## Screening crystals of space group I4/mmm for a wanted mean nearest-neighbour distance

We are looking among 13 crystals of space group I4/mmm for one with a mean nearest-neighbour distance of 2.49 Å, to within 0.04 Å. Each candidate is calculated separately with PBE in VASP. Each candidate's mean atomic mass is known in advance and given below.

\begin{tabular}{lr}
\hline
candidate & mean atomic mass (u) \\
\hline
Bi4P & 173 \\
LuPd2 & 129 \\
AlCo2Ni & 51 \\
Ti2TaNbCo12 & 67 \\
SnPb4Se5 & 134 \\
Li3AuI4 & 91 \\
TaNb2W2 & 147 \\
NbV2Mo2C5 & 45 \\
AsP4 & 40 \\
MnAl4Pt & 60 \\
Sc2InN3 & 41 \\
Ba2Bi & 161 \\
Zr2HfC3 & 66 \\
\hline
\end{tabular}

A useful guide for crystals of space group I4/mmm: in earlier results, a higher mean atomic mass mostly came with a larger mean nearest-neighbour distance. We choose candidates with this in mind.

First up is Bi4P, with a result of 3.21 Å. That is too high, so next we take a crystal with a lower mean atomic mass: Li3AuI4, whose mean atomic mass is 91 u. It gives 2.93 Å. To bring the value down we choose a lower mean atomic mass: Sc2InN3 has 41 u and gives 2.24 Å. A linear estimate from the last two results points to a mean atomic mass of about 59 u. The closest remaining candidate is MnAl4Pt, at 60 u. It gives 2.54 Å. From the two latest results, a straight line gives a mean atomic mass of roughly 57 u. Among those left, AlCo2Ni is nearest with 51 u, and its result is 2.51 Å. This is within the tolerance, so the search ends with this crystal after five runs.